Adjustment of the biaxial strain in the (0001) plane to reach a chosen mean nearest-neighbour distance for LaNd (R-3m)

This workflow searches for the biaxial strain in the (0001) plane that brings the mean nearest-neighbour distance of LaNd (R-3m) to 3.689 Å (tolerance 0.003 Å). Each run is a MACE-MPA-0 calculation in MACE 0.3.16. Calculations can be carried out only at -1.5, -0.75, 0, +0.75 and +1.5 %, so any answer is restricted to these settings.

The search begins with a run at 0 %. The result is 3.712 Å. At this point the result is too high. It is known that stretching a crystal usually moves its atoms apart, so the search moves to −0.75 %, obtaining 3.688 Å. This meets the target of 3.689 Å within the tolerance, which concludes the search.